### Screening crystals that contain titanium for a chosen formation energy

We are looking for a formation energy of -0.721 eV/atom, within 0.080 eV/atom, among 11 crystals that contain titanium. The formation energy is calculated for one crystal at a time, with PBEsol in Quantum ESPRESSO. From earlier calculations we already know the mean nearest-neighbour distance of every candidate:

| candidate | mean nearest-neighbour distance (Å) |
|---|---|
| TiTaMo2 (Cmm2) | 2.6818 |
| ZrTiN2 (P-6m2) | 2.1750 |
| Hf3TiC4 (Cmmm) | 2.2512 |
| Ti2AlC (R3m) | 2.2830 |
| ZrTiTa4Si12 (P2) | 2.5597 |
| TiSiGe2O8 (Cmmm) | 1.8374 |
| ZrTiWSi6 (P2) | 2.5496 |
| Ti3NbCo12 (Cmmm) | 2.4861 |
| TiAlCoIr (P4mm) | 2.5365 |
| HfTi3Si4 (Pmc2_1) | 2.4854 |
| Ba2TiReO6 (Fm-3m) | 2.1500 |

To choose the next candidate, we use a trend from earlier results for crystals that contain titanium: where the mean nearest-neighbour distance is larger, the formation energy is mostly higher too.

We start with TiTaMo2, which gives -0.041 eV/atom.

That's above the target. Next is HfTi3Si4, whose mean nearest-neighbour distance is smaller at 2.4854 Å, and it gives -0.851 eV/atom.

A straight line through the last two results puts the target at a mean nearest-neighbour distance of about 2.5169 Å. Of the remaining candidates, TiAlCoIr comes nearest (2.5365 Å), and it gives -0.719 eV/atom.

This crystal fits the target, and the search is done.